Find the pressure at which Ti2NiMo3 (P3m1) has a lattice parameter c of 13.8154 Å, within 0.0100 Å. The runs use PBEsol in VASP 6.6.1. The available settings are limited to 0, 2.5, 5 and 10 GPa.

The first run, at 0 GPa, gives 13.8779 Å.

With the value too high and given that pressure usually shortens the lattice parameters, the search moves to 2.5 GPa. Result: 13.8191 Å.

This is within the tolerance, and the search stops here, after two runs.